Which value of the pressure brings Pb4TeSe2S (Pmm2) to the wanted lattice parameter b

The question was what pressure brings the lattice parameter b of Pb4TeSe2S (Pmm2) to 12.01 Å, give or take 0.02 Å. I searched for the answer with PBEsol in Quantum ESPRESSO. I can't choose the setting freely. The runs can be done at 0, 1.5, 3 and 4.5 GPa and at no other values.

I started at 0 GPa and got 12.27 Å. The last result was too high, and since pressure usually shortens the lattice parameters, 3 GPa was the sensible next setting. That run gave 12.06 Å.

The last step went the right way but not far enough, so I went on to 4.5 GPa. It gave 11.98 Å. I could not find a setting within the tolerance. The target, 12.01 Å, lies between what I got for 3 GPa and for 4.5 GPa, which are next to each other in the list. 4.5 GPa is closer, with 11.98 Å, and linear interpolation suggests the target would be reached near 3.9 GPa.

Below are all the runs I just described, in the order I made them.

| pressure (GPa) | b (Å) |
|---|---|
| 0 | 12.27 |
| 3 | 12.06 |
| 4.5 | 11.98 |